Our question: at what strain along [001] under uniaxial stress does the volume per atom of NbW2MoSe8 (Pmm2) reach 20.71 Å³, within 0.02 Å³? We answer it with rev-vdW-DF2 calculations in VASP. Keep in mind that we cannot pick any setting we like. Runs exist for -2, -1, 0, +1 and +2 % and nothing else.

We start at -2 %. The result is 20.59 Å³. So far the value is too low. Since stretching a crystal usually gives it more volume, the search moves to 0 %. That run gives 20.83 Å³. From a straight line through the last two results, we expect the target near -1.0 %. The nearest setting on offer is -1 %. There we get 20.71 Å³. That is within the tolerance, so the search ends.